Finding the biaxial strain in the (0001) plane that gives MgZn4O5 (R3m) the wanted density

Question for this entry: at which biaxial strain in the (0001) plane does the density of MgZn4O5 (R3m) come to 4.725 g/cm³ (within 0.010 g/cm³)? I answer it with MACE-MPA-0 runs in MACE. My runs have to be done at one of -1.5, 0, +1.5 and +3 %.

First setting tried: -1.5 %. Result: 4.997 g/cm³. So far the result is too high. I know that stretching a crystal usually lowers its density, so the next setting to try was 0 %. It gave 4.905 g/cm³. Drawing a straight line through the last two points puts the target near +2.9 %. At +3 %, the nearest available, the result is 4.721 g/cm³. This is within tolerance, so the search ends after three runs.